Our task is to find the biaxial strain in the (0001) plane at which Si3Ge (P3m1) has a minimum direct gap of 1.65 eV, within 0.02 eV. Calculations with G0W0@PBE, run in VASP, will answer it. The atomic positions and cell shapes come from an earlier relaxation with r2SCAN. The choice is restricted to -3, -2, -1 and 0 %, since these are the only settings at which a run can be made.

The first run, at 0 %, gives 1.32 eV. An extreme setting was used first, and it produced a value below what we want. The search can only go one way from there. The next run, with -1 %, gives 1.49 eV.

By a straight-line estimate from the two latest runs, we need about -1.9 %. The closest setting is -2 %, which gives 1.64 eV. This meets the tolerance, and no further runs are needed.

The table below lists all runs described above, in the order in which they were carried out.

```
strain (%)  minimum direct gap (eV)
0                              1.32
-1                             1.49
-2                             1.64
```